We run UPET with PET-OMat-S at several values of the biaxial strain in the (001) plane until the density of HfVCoSi2 (I-4m2) lies within 0.01 g/cm³ of 7.83 g/cm³. Runs are possible only at -1, -0.5, 0, +0.5 and +1 %, and the search therefore stays within this set.

At 0 %, the first calculation yields 7.90 g/cm³.

The current value is too high. Since stretching a crystal usually lowers its density, the search moves to +1 %, which gives 7.83 g/cm³. That meets the tolerance, so no further run is needed.